Which of 10 crystals of space group P2_1/m that contain nitrogen has a minimum direct gap of 1.600 eV, within 0.060 eV? To answer this, we run PBEsol calculations in the unnamed code, one candidate at a time. For every candidate, the mean atomic mass is already known. The table shows these values.

```
candidate  mean atomic mass (u)
ZrSi2N4                    29.1
Hf2GeN4                    69.4
HfSi2N4                    41.5
Si2CN4                     17.7
Ge3P2N2                    44.0
YAl2N3                     30.8
Si2GeN4                    26.4
YGa2N3                     45.1
SiGeSnN4                   39.4
Ba2ZnAsN                   85.8
```

To choose the next candidate, I rely on earlier results for crystals of space group P2_1/m that contain nitrogen: those with a higher mean atomic mass mostly have a smaller minimum direct gap.

1. The search opens with Ba2ZnAsN, which gives 0.601 eV.
2. Because the result is too low, we move to a lower mean atomic mass and choose Hf2GeN4 (69.4 u). Its result is 1.561 eV.

This matches 1.600 eV within the tolerance, so the search ends here after two runs.